# Which of the crystals of space group P4/mmm has the wanted formation energy

Goal: which of 12 crystals of space group P4/mmm has a formation energy of -1.03 eV/atom, within 0.10 eV/atom? Formation energy calculated one candidate at a time, with r2SCAN in the unnamed code.

Below is the mean nearest-neighbour distance for every candidate, taken from earlier calculations.

```
candidate  mean nearest-neighbour distance (Å)
Pt5Rh                                   2.7410
SrTiBi2O6                               2.3108
SrZrAl2O6                               1.9789
TaAl3                                   2.7834
HfV3N4                                  2.0270
BaSrSbCl                                3.3251
BaNaTi2O6                               2.1283
TiAlAg2                                 2.7803
CuPd2Sn                                 2.7170
ZrAg                                    3.0052
VAg3                                    2.8379
Zr3HfC4                                 2.3350
```

Earlier results on crystals of space group P4/mmm: mean nearest-neighbour distance and formation energy mostly rise together. A larger mean nearest-neighbour distance usually means a higher formation energy. This guides which candidate to try.

Started with SrZrAl2O6. Got -3.23 eV/atom.

Under target, so larger mean nearest-neighbour distance next. Candidate TiAlAg2, mean nearest-neighbour distance 2.7803 Å. Result: -0.03 eV/atom.

Over target, so smaller mean nearest-neighbour distance next. Candidate Zr3HfC4, mean nearest-neighbour distance 2.3350 Å. Result: -1.08 eV/atom.

The crystal we looked for is found. The search ends.